At which biaxial strain in the (110) plane does the density of Ga2HgSe4 (I-4) reach 6.103 g/cm³, within 0.010 g/cm³? This is answered with r2SCAN calculations in VASP. The available settings are limited to -3, -2, -1 and 0 %.

Starting at 0 %, the calculation gives 5.947 g/cm³. The last result was too low. Given that stretching a crystal usually lowers its density, -2 % is chosen next. It yields 6.104 g/cm³. The target is 6.103 g/cm³, and this result is within tolerance. The search ends after two runs.